BAs (wurtzite): the share of As replaced by P for a given volume per atom

The task is to find the share of As replaced by P at which BAs (wurtzite) has a volume per atom of 12.312 Å³, within 0.100 Å³. The calculations use PET-OMAD-S in UPET. Runs are possible only at 0, 25, 50, 75 and 100 %.

At 25 %, the first calculation gives 13.109 Å³.

The result lies above the target. The direction is not yet known from a single run. A second run at 0 % gives 13.653 Å³.

A linear estimate from the last two runs puts the target at about 62 %. The closest setting on offer is 50 %. It gives 12.578 Å³.

That moved toward the target but stopped short. A run further on, at 100 %, gives 11.556 Å³.

The target lies between the results at 50 % and 100 %. So the next run is at 75 %, between them. It gives 12.067 Å³.

No setting meets the target. The target 12.312 Å³ falls between the results for 50 % and 75 %, which are neighbours. Both miss the tolerance. The nearer one is 75 %, at 12.067 Å³. Linear interpolation gives about 63 %.